With HSE06 in the unnamed code, the formation energy of 10 crystals of space group Pnma is calculated in turn to find one within 0.0700 eV/atom of -0.4197 eV/atom. For all candidates the mean atomic mass is known beforehand:

| candidate | mean atomic mass (u) |
|---|---|
| PdGe | 89.5 |
| YScO3 | 36.4 |
| PtSi | 111.6 |
| IrGe | 132.4 |
| LaLuSe3 | 110.2 |
| CsSnCl3 | 71.6 |
| CaPb2 | 151.5 |
| CsPbBr3 | 116.0 |
| BaPb2 | 183.9 |
| Al2Ru | 51.7 |

The choice is guided by earlier results for crystals of space group Pnma: where the mean atomic mass is higher, the formation energy is mostly higher as well.

The search starts with CsPbBr3: -1.4638 eV/atom.

The value is too low, so CaPb2 is tried next for its higher mean atomic mass of 151.5 u. It gives -0.3710 eV/atom.

This is the crystal that was looked for, and the search ends.